The aim of this search is a band gap of 0.8 eV within 0.1 eV among 9 crystals that contain phosphorus. The band gap of each candidate was calculated individually with r2SCAN+D3(BJ)-ATM in the unnamed code. All calculations used structures that had previously been relaxed with PBE.

The table below gives the known mean atomic mass for every candidate.

```
candidate         mean atomic mass (u)
Al2Ga3AsP4 (R3m)                    46
Al2GaIn2P5 (Pm)                     51
Ga5As4P (R3m)                       68
Ga3As2P (Imm2)                      65
TaSbP4O10 (Pc)                      37
Al7Ga2InP10 (Pm)                    38
AlGaIn3P5 (Pm)                      60
Al4GaP5 (R3m)                       33
GaIn4P5 (R3m)                       68
```

Among crystals that contain phosphorus, a higher mean atomic mass has mostly gone with a smaller band gap in earlier results, and I chose candidates accordingly. Starting with Al2GaIn2P5, I obtain 1.6 eV. Because this is too high, I picked Ga5As4P next, with a higher mean atomic mass (68 u). The calculation yields 0.8 eV. That is within the tolerance of the target, and I stopped the search at this crystal.